The aim is to find, among 14 crystals that contain vanadium, a crystal whose mean nearest-neighbour distance is 1.7882 Å within 0.0400 Å. We calculate one candidate after another, using PET-OMAD-S in UPET. For every candidate we already know the mean atomic mass, given in the following table.

| candidate | mean atomic mass (u) |
|---|---|
| Li3V3SeS5 (Cm) | 34.41 |
| VZn2Au (P4/mmm) | 94.67 |
| V2CdO6 (C2/m) | 34.48 |
| V3Al (Fm-3m) | 44.95 |
| VPO4 (I4_1/a) | 24.32 |
| TaVN2 (P-6m2) | 64.98 |
| ZrHfV4 (Cm) | 78.91 |
| VWCO (P3m1) | 65.70 |
| NbVO5 (Cm) | 31.98 |
| TaVSi (P4/nmm) | 86.66 |
| VW2Si3Ge3 (Cm) | 80.09 |
| TiVW2S8 (Cmm2) | 60.25 |
| TaVMoP3 (P-6) | 70.13 |
| V3B2 (P4/mbm) | 34.89 |

Among crystals that contain vanadium, a higher mean atomic mass has mostly gone together with a larger mean nearest-neighbour distance in earlier results. This helps us decide which candidate to try.

Starting with V3B2, we get 2.0725 Å. The value is too high. NbVO5 has a lower mean atomic mass, namely 31.98 u, so it comes next, giving 1.7664 Å. The result for NbVO5, 1.7664 Å, is close enough to 1.7882 Å. It took two runs.